The biaxial strain in its plane at which SnS2 (single layer) reaches a target electron affinity

Which biaxial strain in its plane gives SnS2 (single layer) an electron affinity of 5.55 eV, within 0.01 eV? We address this with LDA calculations in GPAW. Calculations are available only at 0, +0.75, +1.5 and +3 %.

The first run, at 0 %, gives 5.40 eV. A value that is too low results from the first, extreme setting. Only the settings on one side stay in play. +1.5 % follows and gives 5.48 eV.

A linear estimate places the target near +2.81 %. The closest available setting is +3 %. The run gives 5.55 eV. It matches 5.55 eV within the tolerance. The search ends after three runs.